I ran CHGNet 0.3.0+D3(BJ) in the chgnet package to find the biaxial strain in the (001) plane at which ScAl4InN6 (Cm) reaches an in-plane stress of 5.186 GPa. The tolerance was 0.500 GPa. I can only run it at -3, -1.5, +1.5 and +3 %.

Starting at +3 %, I got 6.089 GPa.

The current value is too high. The relevant fact here is that more stretching needs more tensile stress. Following it, the next setting is -1.5 %. That run gives -4.291 GPa.

The results at -1.5 % and +3 % bracket the target. The next run was at +1.5 %, in between, and gives 3.650 GPa.

The search ends without a match. The results for +1.5 % and +3 % bracket 5.186 GPa, and there is no setting between these two. Still, neither is close enough. I would report +3 %, which gives 6.089 GPa and is the closer of the two. A linear estimate puts the crossing at about +2.4 %.

For reference, this is the full list of runs in order.

```
strain (%)  in-plane stress (GPa)
3                           6.089
-1.5                       -4.291
1.5                         3.650
```